**Crystals of space group P-3m1: search by transverse speed of sound**

This search goes through 13 crystals of space group P-3m1 until one reaches a transverse speed of sound of 4.20 km/s within 0.10 km/s. Calculations use PET-OMat-S in UPET, one candidate at a time. Known values of mean nearest-neighbour distance from earlier calculations are collected here for all candidates.

```
candidate,mean nearest-neighbour distance (Å)
TaNbN2,2.2375
NiCuTe2,2.6778
Ti3MoSi2,2.5831
CrMoN2,2.0821
ZnNiSn2,2.5874
Hf2CrN3,2.1768
Hf2NbCN2,2.2629
TaNb3Mo2,2.8018
Hg2SnTe2Se,3.0275
HfRu2N3,2.1383
HfTi2N3,2.1677
Mg3Sb2,2.9048
InCu2Ag,2.7401
```

The choice of candidate follows a trend seen in earlier results for crystals of space group P-3m1: a larger mean nearest-neighbour distance mostly comes with a lower transverse speed of sound.

We start with TaNb3Mo2. Its transverse speed of sound comes out as 1.72 km/s. Below the target, so the search turns to a smaller mean nearest-neighbour distance. HfTi2N3, at 2.1677 Å, yields 4.17 km/s. It is the crystal that was looked for, found after two runs.